### Finding the biaxial strain in the (110) plane that gives TiRu (CsCl type) a chosen density

The question was at which biaxial strain in the (110) plane the density of TiRu (CsCl type) reached 8.167 g/cm³, within 0.010 g/cm³. We answered it with PET-OMat-S calculations in UPET. The answer had to come from runs at 0, +1, +2 and +3 %. Those were the only settings allowed.

First we tried 0 %. That gave 8.458 g/cm³.

So far the result was too high. It is known that stretching a crystal usually lowers its density. That pointed to +1 % as the next setting. The run gave 8.358 g/cm³.

Fitting a straight line to the last two points gave about +2.9 %. At +3 %, the nearest available setting, the value was 8.170 g/cm³.

This was within the tolerance. The search stopped.